Target for this search: a band gap of 5.184 eV, within 0.200 eV, among 13 crystals that contain sodium. The candidates are calculated one by one with HSEsol in VASP. Structural relaxation was carried out separately, with PBE, before the present calculations.

As a guide, the mean atomic mass of each candidate is tabulated below.

| candidate | mean atomic mass (u) |
|---|---|
| Na2Te (antifluorite) | 57.86 |
| Na12CuAgAu2O8 (Amm2) | 40.38 |
| NaH6SeO6F (R3) | 14.87 |
| NaS (P6_3/mmc) | 27.52 |
| RbNa2BO3 (Pmmn) | 27.18 |
| NaCaIn3P4 (P-43m) | 59.05 |
| NaLi4Ag3S4 (P-43m) | 41.88 |
| NaLaZr2O6 (Cmmm) | 44.03 |
| NaCrSe2 (R-3m) | 58.23 |
| KNaTe (half-Heusler) | 63.23 |
| Na4MgTe2Cl2 (I4/mmm) | 49.15 |
| NaTeH6O6F (R3) | 18.11 |
| Ba4NaSb3O (I4/mcm) | 105.95 |

Earlier results for crystals that contain sodium show that those with a higher mean atomic mass mostly have a smaller band gap. This trend guides the choice of candidates here.

For Na4MgTe2Cl2, the first candidate, the calculation gave 1.417 eV. As the value is too low, the search moved to a lower mean atomic mass, choosing NaH6SeO6F (14.87 u). The calculation gave 5.084 eV. The target is reached with NaH6SeO6F, at 5.084 eV, after two runs.